## Solution: a crystal among crystals of space group P-43m with a set band gap

The task is to find, among 9 crystals of space group P-43m, one whose band gap is 1.6 eV to within 0.1 eV. Each candidate is calculated separately with r2SCAN in VASP.

For all candidates, the mean atomic mass is known in advance:

| candidate | mean atomic mass (u) |
|---|---|
| Zr3HfSe8 | 90.3 |
| Mg3Cu3Sb4 | 75.1 |
| Mg3Cu3Bi4 | 109.9 |
| AlIn3As4 | 83.9 |
| Ga3InAs4 | 78.0 |
| CaLi3GaTe4 | 71.2 |
| Ga4AsP3 | 55.8 |
| Mg3Cu3As4 | 56.3 |
| LuSc3N4 | 45.7 |

In crystals of space group P-43m, as earlier results show, the band gap is mostly smaller where the mean atomic mass is higher. This points to which candidate to take. Our first choice is LuSc3N4, and its band gap is 2.7 eV. Too high. A higher mean atomic mass should help, so the next candidate is CaLi3GaTe4, with a mean atomic mass of 71.2 u. It gives 1.0 eV. The linear estimate from the last two results is a mean atomic mass of about 62.2 u. Of the crystals left, Mg3Cu3As4, at 56.3 u, is nearest, and it gives 0.0 eV. Contrary to expectation, the result for Mg3Cu3As4 lies further from the target. The mean atomic mass is only a rough guide, and we continue. Since the value is too low, we choose Ga4AsP3, whose mean atomic mass is lower, at 55.8 u. Its result is 1.6 eV. The search is therefore complete after four runs, and this crystal is the answer.